Using PBE+D3(BJ) in SIESTA, we calculate the band gap of 11 crystals of space group C2/m one at a time until one reaches 3.662 eV, within 0.100 eV.

As a starting point, the following table gives the formation energy of each candidate, taken from earlier calculations.

\begin{tabular}{lr}
\hline
candidate & formation energy (eV/atom) \\
\hline
GaTe & -0.3209 \\
RbK5Br6 & -2.1322 \\
MgHgS10 & -0.1818 \\
ZnCd3Cl8 & -1.2437 \\
GaCuCl4 & -0.9310 \\
Bi2Sb2Te5S & -0.2216 \\
Ba2LaSbO6 & -2.6937 \\
MgCdS10 & -0.2339 \\
MgZnS10 & -0.2252 \\
Ga2SeS & -0.6732 \\
MgCdCl4 & -1.6997 \\
\hline
\end{tabular}

Earlier results give a useful pointer here: among crystals of space group C2/m, those with a higher formation energy tend, in most cases, to have a smaller band gap. The first candidate is MgHgS10, and its band gap comes out as 0.269 eV. Being below the target, this result leads us to RbK5Br6, which has a lower formation energy of −2.1322 eV/atom. The calculation returns 4.508 eV. Drawing a straight line through the two most recent results, the target corresponds to a formation energy of roughly −1.7429 eV/atom. Of the candidates left, MgCdCl4 (−1.6997 eV/atom) is nearest, and its result is 3.978 eV. A straight line through the last two results puts the target at a formation energy of about −1.4418 eV/atom. Among the remaining candidates, ZnCd3Cl8 comes nearest, at −1.2437 eV/atom, and it gives 3.681 eV. This crystal is therefore the one being looked for, and the search stops.